Here we look for a biaxial strain in the (0001) plane that brings the band gap of WMoSe4 (P-6m2) to 0.822 eV. The tolerance is 0.009 eV. The runs use rev-vdW-DF2 in VASP 6.6.1. Only a fixed set of settings can be run: -2, -1, 0, +1 and +2 %.

Our first setting is 0 %. It gives 0.853 eV. We are above the target, but one run gives no direction. The second run, at +1 %, gives 0.824 eV. That is within the tolerance, so the search stops here.